Which of the crystals of space group P-3m1 has the wanted formation energy?

This example searches among 11 crystals of space group P-3m1. The goal is a formation energy of −0.74 eV/atom, within 0.10 eV/atom. Each run calculates one candidate with PBEsol in Quantum ESPRESSO.

The table lists the volume per atom for each candidate. These values come from earlier calculations.

```
candidate,volume per atom (Å³)
KAu3Se2,26.8
CaCd2P2,21.7
Sc3GaCu4O8,12.1
Mg2SiO4,10.5
TaNb2N3,10.5
ScTi2Ru3,14.7
ZnCu2SiO4,10.6
MgZnCdO3,10.7
Ba3Ta2PbO9,15.6
Sc5VN6,10.6
Sn3Te2Se,29.4
```

For crystals of space group P-3m1, earlier results link the two properties: a larger volume per atom mostly comes with a higher formation energy. This tells us which candidate to try.

We start with MgZnCdO3. The result is −1.70 eV/atom. The result lies below the target. So we turn to ScTi2Ru3, which has a larger volume per atom of 14.7 Å³. Its value is −0.69 eV/atom. This matches the target of −0.74 eV/atom, so this crystal is the answer.